The aim was to find the pressure that brings the lattice parameter a of TiWSeS3 (P3m1) to 3.289 Å, within 0.004 Å. I calculated it with rev-vdW-DF2 in VASP. Calculations are possible at 0, 1.5, 3, 4.5 and 6 GPa only, and at no other setting.

A first calculation at 0 GPa gives 3.315 Å. The current value is too high. From physics, pressure usually shortens the lattice parameters. The next setting is therefore 1.5 GPa, and there the value is 3.296 Å. The change went the right way but fell short. Going further, to 3 GPa, gives 3.278 Å. Between the adjacent settings 1.5 GPa and 3 GPa, the results bracket 3.289 Å, but both miss it by more than the tolerance. The closest is 1.5 GPa, which gives 3.296 Å. Interpolating linearly, I would expect 3.289 Å at about 2.1 GPa.